Search of crystals that contain sulfur by density

Which of 9 crystals that contain sulfur has a density of 8.316 g/cm³, within 0.200 g/cm³? The density is calculated for one candidate at a time, with LDA in VASP.

The candidates and their known mean atomic mass are listed here.

```
candidate            mean atomic mass (u)
CsHgSbSe2S (Cmc2_1)                107.54
Sc2Ge2S5 (P-3m1)                    43.94
WSeS (R3m)                          98.29
Cs2GaFeS4 (C2)                      64.95
Ag2Bi2Se3S (Imm2)                  112.83
BaS (P6_3/mmc)                      84.70
WMoS6 (P4/mmm)                      59.02
Tm4MgHgS8 (F-43m)                   82.65
AgAuHgSiS4 (I-4)                    82.72
```

Among crystals that contain sulfur, earlier results link mean atomic mass and density. A higher mean atomic mass mostly means a higher density. We pick candidates on that basis.

We begin with Tm4MgHgS8 and get 5.946 g/cm³.

This is too low, so we need a higher mean atomic mass. CsHgSbSe2S has 107.54 u. Its result is 6.140 g/cm³.

That is too low. So a crystal with a higher mean atomic mass is next: Ag2Bi2Se3S, with 112.83 u. It gives 8.247 g/cm³.

So this is the crystal we wanted. It meets 8.316 g/cm³.